Finding the share of O replaced by N that gives NbVO5 (Cc) a target maximum gap near the Fermi level

Goal: the share of O replaced by N at which NbVO5 (Cc) has a maximum gap near the Fermi level of 2.09 eV, within 0.07 eV. Calculations with PBEsol in the unnamed plane-wave code. Runs are possible only at 0, 3.33, 5 and 10 %.

First run at 10 %: 0.69 eV.
With the first run at an end of the range and its value too low, only one direction is left. Running 5 % gives 0.90 eV.
Right direction, not far enough. Next 0 %: 2.05 eV.
That meets the target of 2.09 eV within tolerance after three runs. Search complete.